For SrSe (rock salt), the share of Se replaced by S is sought at which its band gap comes to 2.868 eV, within 0.010 eV, by means of LAK calculations performed with VASP. Calculations are available only at 0, 25, 50, 75 and 100 %, so the answer can be given only in terms of these settings.

The first setting tried is 75 %, which gives 3.072 eV.

Since the result is too high and the direction of change is not yet known, a second run is carried out at 25 %, which yields 2.933 eV.

A linear estimate based on the last two runs puts the target near 2 %. Since the closest setting available is 0 %, the run is made there, with a result of 2.874 eV.

No further calculation is required, as this result already lies within the tolerance.